# Searching crystals of three elements for a target maximum zone-centre phonon frequency without LO shift

This page follows a search among 11 crystals of three elements for a maximum zone-centre phonon frequency without LO shift of 248.8 cm⁻¹, within 30.0 cm⁻¹. Each candidate gets its own PET-MAD-S 1.6+D3(BJ) calculation in UPET.

We start from the bulk modulus of each candidate, which earlier calculations provide. These values appear in the table below.

| candidate | structure | bulk modulus (GPa) |
|---|---|---|
| GaIn5Sb6 | P-4m2 | 45.32 |
| HfSiC2 | P3m1 | 174.43 |
| Mg2TeS | P3m1 | 45.91 |
| GeSeS | C2/m | 41.11 |
| Al4SbAs3 | P-43m | 63.51 |
| B2PN | P-4m2 | 238.81 |
| BiSbI6 | R3 | 11.50 |
| Al4GaAs5 | Imm2 | 69.53 |
| GaAlN2 | P3m1 | 198.06 |
| GaIn3Se4 | Pm | 31.11 |
| Al3Ga2As5 | R3m | 69.04 |

Earlier results for crystals of three elements show that those with a higher bulk modulus mostly have a higher maximum zone-centre phonon frequency without LO shift. We use this to guide the choice.

First comes Al4GaAs5, with a result of 377.0 cm⁻¹. Since the value is too high, we try GaIn3Se4, which has a lower bulk modulus (31.11 GPa). It gives 260.9 cm⁻¹. This crystal matches the target of 248.8 cm⁻¹, and the search ends.